## Finding the shear strain between [001] and [110] that gives Si3N4 (Fd-3m) the wanted band gap

Using HSE06@PBE in GPAW 26.7.0, we look for the shear strain between [001] and [110] at which the band gap of Si3N4 (Fd-3m) equals 4.364 eV to within 0.050 eV. Each crystal structure was first relaxed with PBE, and the calculations started from these geometries. Keep in mind that calculations are available only at 0, +1.8, +3.6 and +5.4 %, so the answer has to be one of these settings.

The calculation at 0 % comes out at 4.669 eV. Result of the first run, at an extreme setting: too high. Settings on one side are therefore excluded, and +1.8 % is run next. It gives 4.477 eV. From the last two runs, a linear estimate gives roughly +2.9 %. The closest available choice is +3.6 %, where we find 4.223 eV. No setting meets the tolerance. The target of 4.364 eV lies between the results for +1.8 % and +3.6 %, which are neighbouring settings, but neither result is close enough. The closer of the two is +1.8 %, with 4.477 eV. A straight line between the two results reaches 4.364 eV at about +2.6 %.